The target was a density of 5.53 g/cm³, with a tolerance of 0.20 g/cm³, and the candidates were 10 crystals of space group P4/mmm. Each run used PBE in SIESTA 5.4.2 and covered a single candidate.

We already had the mean atomic mass for all candidates, as shown in the table.

```
candidate,mean atomic mass (u)
BaSr2Ta3O9,67
ZnPd,86
CsHf2InO6,70
FePd,81
In3Au,135
Na4Cd2CS2,44
InPt2Ir,174
Rh2Pb2O5,78
TaVCN,64
YAlN2,36
```

The choice was guided by earlier results for crystals of space group P4/mmm: among them, a higher mean atomic mass mostly came with a higher density.

We began with InPt2Ir and obtained 17.61 g/cm³. Since the last result was too high, a candidate with a lower mean atomic mass was taken. For Na4Cd2CS2 (44 u), 3.40 g/cm³ was obtained. The linear estimate from the last two runs was a mean atomic mass of about 63 u. Among the crystals left, TaVCN, at 64 u, was nearest, and its calculation gave 10.64 g/cm³. The search was closed after three runs. Based on what had been computed and on the rule that steered the choice of candidates, a mean atomic mass between 44 u and 64 u was expected for the wanted crystal. No untried candidate fell between those bounds. The result nearest to the goal was 3.40 g/cm³, obtained for Na4Cd2CS2.